In this exercise, we look for the biaxial strain in the (110) plane at which SiGe (zinc blende) has a volume per atom of 22.6 Å³, to within 0.1 Å³. The calculations use PBE in GPAW. In this exercise, calculations are limited to -1.2, 0, +1.2 and +2.4 %.

The first run, at 0 %, gives 22.1 Å³.

The current value is too low. We know that stretching a crystal usually gives it more volume. That points to +2.4 % as the next setting, and it gives 23.0 Å³.

From a straight line through the last two points, the target should lie near +1.3 %. The closest setting we can use is +1.2 %, and there the result is 22.5 Å³.

The result is within the tolerance, and the search is finished after three runs.